Which of 10 crystals of space group P3m1 has a band gap of 4.032 eV, within 0.070 eV? The band gap is calculated for one candidate at a time, with PBE+D3(BJ) in SIESTA.

Table of formation energies, one per candidate, from earlier calculations:

| candidate | formation energy (eV/atom) |
|---|---|
| Ga2InSbAs2 | -0.147 |
| Ga8Te4Se3S | -0.433 |
| LaLuO3 | -3.555 |
| Mg2AsCl | -1.139 |
| MgZn3Te2S2 | -0.675 |
| GaIn2SbP2 | -0.133 |
| MgZn3TeS3 | -0.824 |
| Zn4SeS3 | -0.856 |
| Sn4Se3S5 | -0.499 |
| CdHgS2 | -0.505 |

Known trend for crystals of space group P3m1: as formation energy rises, band gap mostly falls. The choice of candidates follows this. The search starts with GaIn2SbP2, which gives 0.000 eV. The value is too low, so the search moves to a lower formation energy. LaLuO3 has -3.555 eV/atom, and its result is 4.065 eV. This crystal fits. The search is complete after two runs.